This section describes a search among 12 crystals of space group R3 that contain oxygen for a shear modulus of 12.3 GPa, allowing 2.0 GPa. Candidates are calculated one at a time with PBEsol in VASP 6.6.1.

Earlier calculations provide the formation energy of every candidate. These values are collected in the following table.

```
candidate   formation energy (eV/atom)
MgHfZnSnO6                       -2.46
HfTiCd2O6                        -2.46
LuScAlInO6                       -2.94
LiHgAs3O6                        -1.16
Y3AlO6                           -3.45
Li2TaPO6                         -2.44
LuYAl2O6                         -3.23
ZrTiCd2O6                        -2.39
MgCdSn2O6                        -1.86
Mg2HfSnO6                        -2.73
In3BiO6                          -1.54
ZnCdSi2O6                        -2.18
```

We know from earlier results that, within crystals of space group R3 that contain oxygen, a higher formation energy usually comes with a lower shear modulus, and we let this guide the choice.

Starting with MgHfZnSnO6, we obtain a shear modulus of 84.4 GPa.

Since the value is too high, we choose LiHgAs3O6, which has a higher formation energy of -1.16 eV/atom. The calculation yields 11.0 GPa.

The result agrees with the target within the tolerance, so the search ends with this crystal.